For CoCuSbP (P3m1), the mean nearest-neighbour distance is to be brought to 2.3518 Å, within 0.0002 Å, by choosing the biaxial strain in the (11-20) plane. Calculations with SevenNet-0 in SevenNet 0.13.0 at different settings settle the question. Calculations are available only at -1, 0, +1 and +2 %, so the answer has to be chosen from among these settings.

The search opens with a run at +1 %, which gives 2.3523 Å. The result up to now is too high. It is known that stretching a crystal usually moves its atoms apart, so the setting should be changed in that sense, and we therefore try -1 %, obtaining 2.3442 Å. With the target between the values at -1 % and +1 %, a run at 0 % in between is the natural next step. It yields 2.3518 Å. With this result inside the tolerance, the search is finished.

In order of execution, the runs just described are summarised below.

```
strain (%),mean nearest-neighbour distance (Å)
1,2.3523
-1,2.3442
0,2.3518
```